At which pressure does the lattice parameter c of ZnGeAsN (P3m1) reach 6.248 Å, within 0.005 Å? PBE+D3 calculations in GPAW answer this. You can run the calculation at 0, 2.5, 5 and 7.5 GPa, but at no other setting.

The first run, at 0 GPa, gives 6.290 Å. The current result is too high. Because pressure usually shortens the lattice parameters, the step goes to 2.5 GPa. It gives 6.251 Å. That meets the target 6.248 Å within the tolerance. Search complete after two runs.